A crystal with a chosen band gap among crystals that contain germanium

Aim: find which of 14 crystals that contain germanium has a band gap of 3.19 eV, within 0.20 eV. The band gap is calculated with PBE in CP2K, one candidate at a time. The crystal structures were relaxed beforehand with r2SCAN, a different method.

The table gives the known mean atomic mass of each candidate.

| candidate | structure | mean atomic mass (u) |
|---|---|---|
| GeSn5N8 | Pm | 56 |
| HfTiSi2Ge2 | C2 | 71 |
| Pt4Si3Ge | Pm | 117 |
| TaVMo8Si3Ge3 | C2 | 81 |
| Ti3Pt3Si2Ge | P-62m | 95 |
| TaVGe4 | Pmc2_1 | 87 |
| Si3GeO8 | P3 | 24 |
| Si2GeSnO8 | P3m1 | 31 |
| Ge2Sb2Te4Se | Cm | 109 |
| SiGeSn2O8 | Imm2 | 39 |
| MoGeC2 | R3m | 48 |
| Mg2GeSnO6 | R3 | 34 |
| GePb2O6 | C222 | 65 |
| ZrSi2GeO8 | P3m1 | 29 |

Guide for the search: in earlier results for crystals that contain germanium, the band gap is mostly smaller where the mean atomic mass is higher.

HfTiSi2Ge2 is calculated first. The band gap is 0.00 eV. The result is too low. Next is a crystal with a lower mean atomic mass: Si3GeO8, with 24 u. It gives 4.75 eV. A linear estimate places the target near a mean atomic mass of 39 u. The next candidate is SiGeSn2O8 (39 u), the closest of those remaining, with a result of 1.75 eV. A straight line through the last two results puts the target at a mean atomic mass of about 32 u. Closest among those left is Si2GeSnO8 (31 u), which gives 3.00 eV. This is the crystal we were looking for. No further candidate is needed.